Our aim was to tune the pressure until the mean nearest-neighbour distance of V8CN (P4/mmm) came within 0.0010 Å of 2.1147 Å. All runs were done in VASP with PBE. Only the settings 0, 3, 6 and 9 GPa were possible for the runs.

At 0 GPa, the result is 2.1324 Å. Our current value is too high. From physics we expect that pressure usually brings the atoms closer together. Following that, we chose 3 GPa, and it gave 2.1231 Å.

From a straight line through the last two runs we expect the target at about 5.7 GPa. The nearest setting is 6 GPa, giving 2.1143 Å. This meets the target of 2.1147 Å within the tolerance, which ends the search.